So, for PtIrGe2 (Pmc2_1): which biaxial strain in the (001) plane brings its density to 13.644 g/cm³, to within 0.020 g/cm³? We'll work it out with PET-OMat-S, using UPET. We can only run it at -1.6, -0.8, 0, +0.8 and +1.6 %, so those are the settings to pick from.

The first run, at 0 %, gives 13.509 g/cm³. So far the result is too low. The physics helps here: stretching a crystal usually lowers its density. Following that, we pick -0.8 %, which comes out at 13.630 g/cm³. This is close enough to 13.644 g/cm³, within the tolerance, so the search is done after two runs.